It is to be found which of 9 crystals of four elements reaches an elastic constant C11 of 262.03 GPa to within 5.00 GPa. For this, PET-OMat-S calculations in UPET are run on one candidate at a time. The volume per atom of each candidate, as known from earlier calculations, is listed in the following table.

| candidate | volume per atom (Å³) |
|---|---|
| DyCo2GeSn (I4mm) | 17.670 |
| LaScGaN3 (P3m1) | 13.060 |
| CeCo2GeSn (I4mm) | 18.326 |
| VCo2Pd2Ge (P-6m2) | 13.580 |
| Li2Zn2AsP (R3m) | 16.809 |
| Mn2NiSeS2 (P3m1) | 15.523 |
| ScTaFeCo (P4mm) | 14.887 |
| ScFe2BiO6 (R3) | 12.098 |
| CoNi3SiGe (P3m1) | 11.300 |

Earlier results for crystals of four elements show that those with a larger volume per atom mostly have a lower elastic constant C11. This trend is used to guide the choice of candidates.

1. A first calculation was made for LaScGaN3, giving 167.20 GPa.
2. The value is too low. The search moves to a smaller volume per atom. For CoNi3SiGe, with 11.300 Å³, the result is 313.54 GPa.
3. A straight line through the last two results puts the target at a volume per atom of about 11.919 Å³. Of the remaining candidates, ScFe2BiO6 comes nearest (12.098 Å³), and it gave 261.73 GPa.

The target of 262.03 GPa is met by this crystal, so the search is ended here.